This section describes a search among 14 crystals of four elements for an effective hole mass of 2.97 mₑ (tolerance 0.07 mₑ). Candidates were calculated sequentially with WC in SIESTA 5.4.2. Prior to these calculations, the geometries were optimised with PBEsol. For reference, the values of band gap obtained in earlier calculations are summarised below for all candidates.

| candidate | structure | band gap (eV) |
|---|---|---|
| TiGe2SnO6 | P4mm | 1.06 |
| LuScSi2O7 | C2 | 4.67 |
| AlAgTeS | I2_12_12_1 | 1.05 |
| Ba3ZrSn2O9 | P4/mmm | 1.34 |
| ScAl6InN8 | Cm | 2.65 |
| Cs2CdPbCl6 | P4/mmm | 1.10 |
| Al4GaInP6 | C222 | 1.46 |
| ZrSnPb2O6 | P4/mmm | 2.25 |
| Si2GeSn3N8 | Imm2 | 0.85 |
| TaCoSn2O6 | Fm-3m | 0.53 |
| LuSc5Ta2O14 | C2 | 3.34 |
| LaYSc2O6 | P3m1 | 3.24 |
| Al2Ga3Sb3As2 | Imm2 | 0.33 |
| ZrHfPb2O6 | P4mm | 2.12 |

Earlier results for crystals of four elements show that those with a larger band gap mostly have a larger effective hole mass, and this trend was used to guide the choice of candidates.

The calculation for Ba3ZrSn2O9, the first candidate, gives 1.54 mₑ.

As the result falls short of the target, we turned to LuSc5Ta2O14, whose band gap is larger (3.34 eV). The calculated value is 1.76 mₑ.

Being below the target, this result points to a larger band gap. LuScSi2O7, with 4.67 eV, was therefore calculated next and gives 3.01 mₑ.

This crystal is therefore the one sought, and the search ends here.